In this section, the strain along the line at right angles to a shortest lattice vector under uniaxial stress was sought at which the minimum optical phonon frequency of ZrSe2 (single layer) reached 102.2 cm⁻¹ to within 0.1 cm⁻¹. The runs were made with PBEsol in GPAW. No settings other than 0, +1.5, +3 and +6 % could be used for the runs.

At 0 %, the first calculation yielded 102.5 cm⁻¹. The first run used the extreme setting at one end of the available range, and its value was already too high. Only settings on one side of it could therefore bring the value down, and the next run used +1.5 %, which gave 101.8 cm⁻¹. No setting met the tolerance. The target of 102.2 cm⁻¹ fell between the results for the adjacent settings 0 % and +1.5 %, of which 0 % came closer with 102.5 cm⁻¹. Linear interpolation placed the target at about +0.6 %.